The aim is to find the biaxial strain in the (001) plane at which the density of Ir (fcc) reaches 21.51 g/cm³, within 0.06 g/cm³. Calculations with PET-MAD-S 1.6 in UPET 0.3.1 are used to answer this. Runs can be performed at -1.5, 0, +1.5 and +3 %, and at no settings in between.

A first calculation at 0 % returns 22.33 g/cm³.

At this point the result is too high. It is known that stretching a crystal usually lowers its density. This points the search toward +3 %, where the value is 21.52 g/cm³.

That value is close enough to the target of 21.51 g/cm³, and no further runs are needed.